# A search among crystals that contain scandium for a given band gap

To find a crystal among 13 crystals that contain scandium whose band gap equals 2.224 eV within 0.200 eV, we calculated the band gap candidate by candidate using r2SCAN in the unnamed plane-wave code.

The table below lists the volume per atom of each candidate, as known from earlier calculations.

| candidate | volume per atom (Å³) |
|---|---|
| ScAgSe2 (I-42d) | 27.65 |
| LiScO2 (P6_3/mmc) | 12.47 |
| ScIn3N4 (P3m1) | 15.27 |
| ScAg2 (I4/mmm) | 18.54 |
| ScRu (CsCl type) | 16.28 |
| LaScBr4Cl2 (Pm) | 31.84 |
| MgSc2GeO6 (P2_1/c) | 9.97 |
| ScAl2InO6 (P-3m1) | 10.61 |
| KScZr2O6 (Pmm2) | 14.16 |
| ScAlGa2N4 (P3m1) | 11.88 |
| LaSc7 (P-6m2) | 26.28 |
| ScAl3O6 (R-3) | 9.79 |
| LiSc (P4/mmm) | 22.29 |

Since earlier results for crystals that contain scandium show that a smaller band gap is mostly found where the volume per atom is larger, the search was directed accordingly. For the first candidate, ScRu, we obtain a band gap of 0.000 eV. As the value lies below the target, the search continued with MgSc2GeO6, which has a smaller volume per atom of 9.97 Å³ and gives 5.018 eV. A straight line through the last two results puts the target at a volume per atom of about 13.48 Å³. Of the candidates left, KScZr2O6 comes nearest, with 14.16 Å³. It gives 3.501 eV. The value exceeds the target, and we therefore selected ScIn3N4, whose volume per atom of 15.27 Å³ is larger. Its calculation gives 0.881 eV. With the aim of reaching 2.224 eV, the search was guided by a rule that, together with the values computed so far, narrows the volume per atom of the wanted crystal to between 14.16 Å³ and 15.27 Å³. Since no candidate left untried has a volume per atom in this window, the search stops at this point. In four runs, the nearest value was 3.501 eV, found for KScZr2O6.